Calculations with PBE in VASP 6.6.1 determine the strain along [010] under uniaxial stress at which the mean nearest-neighbour distance of TaNb2VO8 (Cmmm) comes to 2.008 Å, within 0.001 Å. The available settings are limited to -0.75, 0, +0.75 and +1.5 %.

A first calculation at 0 % yields 2.006 Å. It is known that stretching a crystal usually moves its atoms apart. The value so far being too low, +0.75 % was chosen next and gave 2.012 Å. The search ends without a match. The target of 2.008 Å lies between the results for 0 % and +0.75 %, which are adjacent settings. Neither is within the tolerance. The nearer one is 0 %, with 2.006 Å, and linear interpolation puts the target at about +0.25 %.